# Adjusting the share of P replaced by As to reach a target lattice parameter c in GaInP2 (Pmc2_1)

Here it is shown how the share of P replaced by As can be found at which the lattice parameter c of GaInP2 (Pmc2_1) equals 6.91 Å to within 0.01 Å. Each run is a calculation with PBE+D3 in CP2K. Calculations can be run only at the following settings: 0, 25, 50, 75 and 100 %.

First, the calculation is run at 75 %, giving 6.83 Å.

The result is too low, but with only one run it is not known which way the setting should be changed. A second run is therefore made at 100 %, and 6.91 Å is obtained.

The result is close enough to the target, 6.91 Å, and no further runs are needed. In total, two runs were made.